A search among films with (110) faces for a prescribed ionisation energy

This study searches 13 films with (110) faces for an ionisation energy of 8.256 eV within 0.100 eV. Each candidate is evaluated in turn with HSE06@PBE as implemented in GPAW. Structural relaxation was carried out beforehand at the LDA level. The candidates are listed below together with their band gap, as obtained in earlier calculations.

```
candidate	crystal structure	film	band gap (eV)
MgO(110)	zinc blende	6.4 Å	4.56
ZnTe(110)	zinc blende	12.7 Å	2.59
SiO2(110)	rutile	8.8 Å	5.62
SrF2(110)	fluorite	12.0 Å	7.53
CsCl(110)	CsCl type	11.2 Å	5.71
K2Se3(110)	Cmc2_1	17.9 Å	1.55
KNa2TlH4(110)	–	10 Å, Tl at the surface	2.19
InP(110)	–	12 Å, P at the surface	1.79
Ta2O5(110)	Cmmm	11.0 Å	4.24
RbBr(110)	CsCl type	5.6 Å	4.87
ZrO2(110)	I4_1/amd	4.2 Å	4.77
CdO(110)	–	14 Å, Cd at the surface	1.02
CaO(110)	rock salt	13.3 Å	3.65
```

Among films with (110) faces, previous calculations show that a larger band gap generally accompanies a higher ionisation energy. The selection is informed by this correlation.

The search starts with CsCl(110), yielding 6.439 eV.

As this falls short of the target, a crystal with a larger band gap is chosen next: SrF2(110), with 7.53 eV, which gives 8.276 eV.

This crystal therefore meets the criterion of 8.256 eV, and the search concludes after two runs.